### ZrHfN2 (C2/m): transverse strain as controlled by strain along [001] under uniaxial stress

Using PBE in the unnamed code, the strain along [001] under uniaxial stress was adjusted from run to run to bring the transverse strain of ZrHfN2 (C2/m) to 0.293 %, within 0.060 %. The available settings are limited to -3, -1.5, +1.5 and +3 %.

The first run, at -3 %, gives 0.682 %. It is known that a crystal that is stretched in one direction usually shrinks across it. As the value at this point was too high, -1.5 % was chosen next and returned 0.327 %. This meets the target within the tolerance, and the search finished after two runs.